Finding the biaxial strain in the (100) plane at which Si9Ge3N16 (P1) attains a chosen band gap

At what biaxial strain in the (100) plane does Si9Ge3N16 (P1) reach a band gap of 4.180 eV, within 0.010 eV? I addressed this with a series of GFN1-xTB calculations in tblite. Calculations can be carried out only at the following settings: -1.5, -1, -0.5 and 0 %.

I started the search at 0 %, which gave 3.970 eV. My first run, at an end of the range of settings, fell short of the target. With every remaining setting on one side of it, I continued with −1 % and obtained 4.176 eV. With this value inside the tolerance, I stopped the search after two runs in total.